Question: which of the 13 crystals of space group Cm that contain selenium has an effective hole mass of 0.122 mₑ, within 0.030 mₑ? The effective hole mass is calculated with LDA in GPAW, one candidate at a time. The geometries used here come from a relaxation with PBE+D3(BJ). Earlier calculations give the following values of minimum direct gap for the candidates.

```
candidate    minimum direct gap (eV)
Mo4SeS7                          1.4
Sn3Se2S4                         0.9
Mo2TeSeS2                        1.2
Ga2TeSe                          0.3
Y2Bi2Te3Se3                      0.9
ScSbTe2Se                        0.5
W4TeSe7                          1.1
Sn3SeS5                          0.9
Mo2Se3S                          1.2
As4Se3S3                         0.9
W2MoSe2S4                        1.4
Al2TeSe                          1.0
Ga3InSe4                         0.4
```

For crystals of space group Cm that contain selenium, earlier results indicate that minimum direct gap and effective hole mass mostly rise together: a larger minimum direct gap usually means a larger effective hole mass. The next candidate is picked on this basis.

First, Y2Bi2Te3Se3. Result: 0.362 mₑ.

The result exceeds the target. Next: ScSbTe2Se, whose minimum direct gap is smaller (0.5 eV). Result: 0.543 mₑ.

Against the rule of thumb, ScSbTe2Se moved the result away from the target. Minimum direct gap alone does not decide, and the search goes on. Since the last result is too high, the next candidate has a smaller minimum direct gap: Ga2TeSe, at 0.3 eV, giving 0.144 mₑ.

The result matches the target 0.122 mₑ, so this is the crystal looked for. The search stops after three runs.